# Finding the pressure that gives CoSi2 (fluorite) the density we want

We run Quantum ESPRESSO with PBE on CoSi2 (fluorite) and change the pressure until the density lands on 5.090 g/cm³, within 0.020 g/cm³. The runs are limited to 0, 5, 10, 15 and 20 GPa, and nothing in between.

The first run, at 0 GPa, gives 4.964 g/cm³.

Right now we are too low. Here the physics helps: pressure raises the density. That points us to 5 GPa, which gives 5.097 g/cm³. Close enough: the result sits within the tolerance, so the search ends here.